Calculations with rSCAN in GPAW 26.7.0 were run for GaAlP2 (Pmn2_1) to find the biaxial strain in the (001) plane giving a minimum direct gap of 1.53 eV, within 0.02 eV. Structural relaxation had been carried out earlier with PBEsol, and the relaxed structures were used as given. Runs could be carried out only at -3, -1.5, 0, +1.5 and +3 %.

We started at 0 %, which gave 1.90 eV. This came out too high, but one run alone did not show the direction, so a second run followed at -1.5 %, giving 1.94 eV.

Because the last step went the wrong way, we ran the calculation at +1.5 % on the other side and obtained 1.72 eV. From the last two runs, a linear estimate placed the target near +4.1 %. We used the closest available setting, +3 %, and obtained 1.54 eV. That result was close enough to 1.53 eV, so the search stopped after four runs.